Finding the share of Ga replaced by Al at which Ga3Se2S (single layer) reaches a target formation energy

The task is to tune the share of Ga replaced by Al for Ga3Se2S (single layer) until its formation energy is −0.69 eV/atom, give or take 0.01 eV/atom. Each run is an LDA calculation in CP2K. The available settings are 0, 33.3, 66.7, 83.3 and 100 %. No other values can be run.

The first run is at 83.3 %. It gives −0.75 eV/atom. The value is too low. We do not yet know the direction, so we try 100 %. This gives −0.78 eV/atom. That step went the wrong way. A run on the other side, at 66.7 %, gives −0.73 eV/atom. The linear estimate from the last two runs is about 40 %. We take 33.3 %, the closest available setting. The result is −0.67 eV/atom. The search ends without a match. The target of −0.69 eV/atom falls between the results for 33.3 % and 66.7 %. These are neighbouring settings, but both miss the tolerance. We report 33.3 %, which gives −0.67 eV/atom. Linear interpolation puts the target near 44 %.